Using PET-OMat-S in UPET, we calculate the bulk modulus of 11 crystals of three elements one at a time until we find one that reaches 136.7 GPa within 6.0 GPa.

Before starting, we list the volume per atom of each candidate, which is known from earlier calculations.

```json
[
  {"candidate": "Ni3Pt2Ru3 (P4mm)", "volume per atom (Å³)": 13.19},
  {"candidate": "Cu3Ag3N2 (P-4m2)", "volume per atom (Å³)": 17.00},
  {"candidate": "Ir3Te5Se (Cm)", "volume per atom (Å³)": 23.89},
  {"candidate": "Si3GeC2 (P3m1)", "volume per atom (Å³)": 13.16},
  {"candidate": "GaAlAs2 (P4/mmm)", "volume per atom (Å³)": 19.08},
  {"candidate": "TiAgPt2 (P4/mmm)", "volume per atom (Å³)": 15.93},
  {"candidate": "Ga3P2N (P3m1)", "volume per atom (Å³)": 17.75},
  {"candidate": "TaFeO4 (Cmcm)", "volume per atom (Å³)": 13.47},
  {"candidate": "Hf4CN3 (C2/m)", "volume per atom (Å³)": 11.90},
  {"candidate": "PdPtSi2 (Cc)", "volume per atom (Å³)": 15.20},
  {"candidate": "Zr2SiC3 (Cm)", "volume per atom (Å³)": 12.38}
]
```

For crystals of three elements, earlier results suggest that the volume per atom and the bulk modulus tend to move in opposite directions: a larger volume per atom mostly comes with a lower bulk modulus. This helps us choose among the candidates. We start with TaFeO4, whose bulk modulus comes out as 82.8 GPa. As the last result is too low, we pick Hf4CN3, whose volume per atom of 11.90 Å³ is smaller, and find 249.5 GPa. The straight line through the two most recent results reaches the target at a volume per atom of about 12.96 Å³. Choosing the nearest remaining crystal, Si3GeC2 with 13.16 Å³, we find 133.5 GPa. With this result inside the tolerance, we have found the crystal we were looking for.